Runs with EAM in LAMMPS are used to determine the biaxial strain in the (001) plane at which Ag6AuPd (P4/mmm) has a density of 11.951 g/cm³, within 0.008 g/cm³. Results can only be obtained for -2.4, -1.6, -0.8 and 0 %.

At −1.6 %, the first calculation gives 12.006 g/cm³. At this stage the result is too high. It is known that stretching a crystal usually lowers its density, so the search moved to −0.8 %, which gave 11.952 g/cm³. The target is met at −0.8 %, where the value is 11.952 g/cm³. The search took two runs.